Which pressure gives WSi2 (I4/mmm) the right volume per atom

The question here is at which pressure the volume per atom of WSi2 (I4/mmm) reaches 13.18 Å³, within 0.02 Å³. We'll answer it with MACE-MPA-0 calculations in MACE 0.3.16. Keep in mind that the choices are 0, 2, 4, 6 and 8 GPa. We can't do a run at any other setting.

Our first run is at 0 GPa, and it comes out at 13.51 Å³.
The value so far is too high, and we know that pressure lowers the volume per atom. That points us to 4 GPa, which gives 13.34 Å³.
The linear estimate from the last two runs puts the target at about 7.8 GPa. At 8 GPa, the nearest option, we get 13.19 Å³.
That lands inside the tolerance around the target of 13.18 Å³, so we stop.